This search looks for the pressure at which the Fermi velocity of BaSi2 (P6/mmm) comes to 5.53 ×10⁵ m/s, to within 0.01 ×10⁵ m/s. PBE calculations, run in VASP 6.6.1. The available settings are 0, 0.5, 1, 1.5 and 2 GPa, and no others can be run.

Run 1: 0 GPa, result 5.35 ×10⁵ m/s. Starting at an end of the range gave a value that was too low. That leaves settings on one side only. The next run uses 1 GPa and gives 5.50 ×10⁵ m/s. The step went the right way but too little. At 2 GPa the result is 5.54 ×10⁵ m/s. This is within tolerance of the target, so the search ends.